Runs with PET-OMat-S in UPET are used to find the share of Al replaced by Ga at which Al4SbAs3 (P-43m) has a Debye temperature of 333 K, to within 3 K. Calculations are available only at the following settings: 0, 25, 50, 75 and 100 %.

The first setting tried is 75 %, and the value there is 308 K. The value is too low. As a single run gives no direction, a second is made at 50 %, giving 322 K. Drawing a straight line through the last two results gives about 30 % for the target. The run is made at 25 %, the nearest available setting, and yields 335 K. This value is acceptable, being within the tolerance, and the search concludes with three runs in all.